Target: a minimum direct gap of 3.413 eV ± 0.010 eV for ZnO2 (Pa-3). The setting varied is biaxial strain in the (001) plane, and each run is a TASK calculation in GPAW. Structures were taken as relaxed with r2SCAN prior to the calculations reported here. The available settings are limited to -4.5, -3, -1.5 and 0 %.

The first run, at 0 %, gives 3.622 eV. The first run used a setting at one end of the available range, and its value was too high. Only settings on one side therefore remain, and the next is -3 %, which gives 3.491 eV.

A straight line through the last two runs reaches the target at about -4.8 %. The nearest available setting is -4.5 %, which gives 3.410 eV. The value is accepted, being within the tolerance, and the search ends.